Sought is the share of Sn replaced by Ti at which SnO2 (Pa-3) has a lattice parameter a of 4.9241 Å (within 0.0090 Å). Calculations with rigid-ion Morse in LAMMPS are used for this. The runs are restricted to 0, 25, 50, 75 and 100 %.

At 50 %, a value of 5.0136 Å is found in the first run.

Too high a value is found, but one run does not show the direction. A second run at 100 % gives 4.9203 Å.

This result is accepted, as it falls within the tolerance of the target. The search required two runs.